# Screening crystals of space group P-3m1 that contain oxygen for a required minimum direct gap

Target: a minimum direct gap of 1.31 eV, within 0.09 eV. Candidates: 8 crystals of space group P-3m1 that contain oxygen. Method: G0W0@PBE in VASP, one crystal per run. The structures used here were first relaxed with rev-vdW-DF2. The tabulated values were then calculated on those fixed structures. The mean atomic mass is already known for every candidate and is listed below.

\begin{tabular}{lr}
\hline
candidate & mean atomic mass (u) \\
\hline
Cd3H4O5 & 35.10 \\
Sc2Ge2O5 & 35.02 \\
In2Ge2O5 & 50.54 \\
Ga2Cd2O5 & 49.36 \\
Y2Ge2O5 & 44.79 \\
Mg3H4O5 & 13.08 \\
Zn3H4O5 & 23.35 \\
Ga2Ge2O5 & 40.52 \\
\hline
\end{tabular}

In earlier results for crystals of space group P-3m1 that contain oxygen, candidates with a higher mean atomic mass mostly showed a smaller minimum direct gap. That trend guides the selection here.

The calculation for Sc2Ge2O5, our first candidate, returns 1.49 eV. Since the value is too high, the next choice is Cd3H4O5, whose mean atomic mass of 35.10 u is higher. It yields 1.91 eV. Cd3H4O5 went the wrong way, contrary to the rule of thumb. Clearly the mean atomic mass does not decide everything here, and we carry on. Since the value is too high, the next choice is Y2Ge2O5, whose mean atomic mass of 44.79 u is higher. It yields 1.37 eV. That meets the requirement, and this crystal is the one the search was after. The search took three runs.